Calculations with UPET 0.3.1 at the PET-MAD-S 1.6 level were used to find the pressure for which the lattice parameter b of Si6SnC3 (Cm) lies within 0.003 Å of 2.832 Å. I could run the calculations only at the following settings: 0, 3, 6 and 9 GPa.

A first run at 0 GPa resulted in 2.855 Å. The last result was too high, and because pressure usually shortens the lattice parameters, the following run used 6 GPa. It returned 2.812 Å. According to a linear estimate, the target lies at about 3.2 GPa. The run at 3 GPa, as close to this as the settings allow, gave 2.833 Å. Since this value lies within the tolerance, no further runs were needed, and the search took three runs in total.